## Locating a target value of formation energy among crystals that contain mercury

We sought, among 11 crystals that contain mercury, a crystal with a formation energy of -2.338 eV/atom, within 0.020 eV/atom. The formation energy was calculated for one candidate at a time with LDA in GPAW 26.7.0.

The mean nearest-neighbour distance of each candidate, as known from earlier calculations, is listed in the table below.

| candidate | mean nearest-neighbour distance (Å) |
|---|---|
| HgAl2Se4 (I-4) | 2.423 |
| Mg4ZnHgO6 (P-3m1) | 2.112 |
| MgHgSe2 (P-6m2) | 2.608 |
| Zn3HgSeS3 (P3m1) | 2.334 |
| NiCu2Hg (P4/mmm) | 2.599 |
| ZnHgSe2 (P3m1) | 2.468 |
| TiHg2Se4 (I-4) | 2.456 |
| HgSnS2 (P4/mmm) | 2.762 |
| AlCdCuHgSe4 (I-4) | 2.430 |
| Mg3Cd4HgSe8 (Pm) | 2.565 |
| ZnHg3Te4 (P-4m2) | 2.716 |

For crystals that contain mercury, earlier calculations indicate that the formation energy is mostly higher where the mean nearest-neighbour distance is larger. This relation informed the order in which candidates were examined. The calculation for ZnHg3Te4, the first candidate, gives -0.214 eV/atom. The value lies above the target. The next candidate, Mg4ZnHgO6, has a smaller mean nearest-neighbour distance of 2.112 Å and yields -2.335 eV/atom. This is the crystal sought, identified after two runs.